### Picking out a crystal of wanted effective electron mass from crystals of four elements

Using GPAW 26.7.0 with PBEsol, we calculate the effective electron mass of 16 crystals of four elements one at a time, until one reaches 0.43 mₑ within 0.02 mₑ. Earlier calculations give the minimum direct gap of each candidate, listed below.

| candidate | structure | minimum direct gap (eV) |
|---|---|---|
| Ga2InAsP2 | Imm2 | 0.6 |
| RbKCd2F6 | P4/mmm | 4.5 |
| K2MgH2F2 | I4/mmm | 4.7 |
| ScZn2CuS4 | I-42m | 1.9 |
| Zn2GeSnN4 | Pc | 0.8 |
| LuScAl2S6 | P2_1/c | 1.0 |
| MgCd3SeS3 | P3m1 | 1.0 |
| ZrCdAu6Se6 | R3 | 0.6 |
| GaCd2AgS4 | I-42m | 0.8 |
| YInPb2Se5 | Cmc2_1 | 1.3 |
| TaAlGe2O6 | Fm-3m | 2.0 |
| SrTi2SnO6 | Fm-3m | 1.5 |
| NaZnHBr2 | Pmmm | 2.4 |
| K2Ag2TeSe | P4mm | 0.5 |
| RbY2CuS4 | Cmcm | 1.0 |
| Sr3Hf2SnO9 | P4/mmm | 3.4 |

For crystals of four elements, earlier results mostly pair a larger minimum direct gap with a larger effective electron mass. Candidates are picked with this in mind. The first candidate is ZrCdAu6Se6, with an effective electron mass of 0.21 mₑ. Too low. Moving to a larger minimum direct gap, we try YInPb2Se5 (1.3 eV) and get 0.26 mₑ. A linear estimate based on the last two results gives a minimum direct gap of about 3.7 eV. Of the remaining crystals, Sr3Hf2SnO9 is closest at 3.4 eV, and its result is 0.42 mₑ. Here the search ends, since this is the crystal that was looked for.